Tuning the density of MgZnO2 (P4/mmm) by biaxial strain in the (100) plane

Search over biaxial strain in the (100) plane for MgZnO2 (P4/mmm). Goal: density = 5.180 g/cm³ within 0.010 g/cm³. Runs: PBE, VASP 6.6.1. Runs are available only at -2.25, -1.5, -0.75 and 0 %.

First run at 0 % gives 5.096 g/cm³. Because stretching a crystal usually lowers its density, a value that is too low calls for a step toward −1.5 %. Run at −1.5 %: 5.199 g/cm³.

Bracketed by −1.5 % and 0 %. Run at −0.75 %, in between: 5.147 g/cm³. The two neighbouring settings −1.5 % and −0.75 % bracket the target of 5.180 g/cm³, yet both results are outside the tolerance, so the search stops here. Nearest result: 5.199 g/cm³, for −1.5 %. Linear estimate of where the target would be reached: −1.23 %.